Finding a target transverse speed of sound among crystals of space group R3

This search goes through 11 crystals of space group R3 to find one with a transverse speed of sound of 3.8 km/s within 0.1 km/s. Candidates are calculated one by one using SevenNet-l3i5 in SevenNet.

Here are the volumes per atom of the candidates, all from earlier calculations.

```
candidate    volume per atom (Å³)
Cd6Se5S                      29.3
Sc3Al4GaO12                   9.9
HfTiMn2O6                    11.8
ScIn3O6                      12.9
ScGa3O6                      10.5
Al2CdGeO6                    10.0
ScAl3O6                       9.5
Al2GaInS6                    19.2
Al3InO6                       9.7
Ta3Nb3AlPt                   17.6
MgCdGeSnO6                   11.7
```

Within crystals of space group R3, earlier results link the two properties. Crystals with a larger volume per atom mostly have a lower transverse speed of sound, and we pick the next candidate with this in mind. First we calculate Al2CdGeO6 and get 4.0 km/s. That is too high, so we move to a crystal with a larger volume per atom: MgCdGeSnO6, at 11.7 Å³. It gives 3.2 km/s. Drawing a straight line through the last two points, we expect the target near a volume per atom of 10.4 Å³. We pick ScGa3O6 (10.5 Å³), the nearest remaining, and get 3.6 km/s. The search stops here with no hit. Judging from the results and the selection rule, the volume per atom of the wanted crystal should lie between 10.0 Å³ and 10.5 Å³, and no candidate left on the list has a volume per atom in that window. For reference, the nearest value came from ScGa3O6: 3.6 km/s.